Calculations with r2SCAN in VASP are used to determine the biaxial strain in the (001) plane at which TaNbO5 (P2/m) has an in-plane stress of −0.8 GPa, to within 0.2 GPa. Calculations are available only at the following settings: -2.4, -1.2, +1.2 and +2.4 %.

The first run, at +2.4 %, gives 1.3 GPa. The current value is too high, and the physics offers a clear guide here: more stretching needs more tensile stress. Following this, the search turns to −1.2 %, where the value is −0.8 GPa. This meets the target of −0.8 GPa within the tolerance, which concludes the search after two runs.